We want the biaxial strain in the (0001) plane at which CoNi2Si6 (P-3m1) has a mean nearest-neighbour distance of 2.272 Å, to within 0.003 Å. The runs use PBEsol in VASP 6.6.1. The available settings are -4.5, -3, -1.5 and 0 %. There are no runs at any other setting.

At -3 %, the result is 2.263 Å.

Current value: too low. The physics says that stretching a crystal usually moves its atoms apart, so the next setting is -1.5 %, and it yields 2.279 Å.

-3 % and -1.5 % are neighbouring settings, and the target of 2.272 Å lies between their results. Neither result is within the tolerance, so no setting qualifies. The closest is -1.5 %, at 2.279 Å. A straight line between the two results reaches 2.272 Å at about -2.2 %.